The aim of this series is to determine at which pressure the minimum direct gap of BaTe (rock salt) reaches 1.61 eV, within 0.04 eV. Calculations with PBEsol in the unnamed code are used to answer this. The available settings are limited to -2, -1, 0, 0.3, 0.7, 1.5, 3, 5, 7.5 and 10 GPa, and calculations at intermediate values are not possible.

The initial run was made at 0 GPa and produced 1.82 eV.

To determine the direction of change, given that the value is too high, a second run was made at −2 GPa. It produced 1.97 eV.

A straight line through the last two runs reaches the target at about 2.80 GPa. The nearest available setting is 3 GPa, which gave 1.61 eV.

This value agrees with the target of 1.61 eV within the tolerance, and the search ends here.